For Cs2YAgCl6 (Fm-3m), the aim is to locate the biaxial strain in the (001) plane at which the volume per atom equals 29.2 Å³ within 0.1 Å³. The runs below were done with PBEsol in VASP 6.6.1. For this question the available runs cover -2, -1, 0, +1 and +2 % only.

Starting at 0 %, the calculation gives 29.5 Å³. The value so far is too high, and since stretching a crystal usually gives it more volume, the next setting to try is -1 %, which gives 29.2 Å³. The value is close enough to the target of 29.2 Å³, which ends the search after two runs.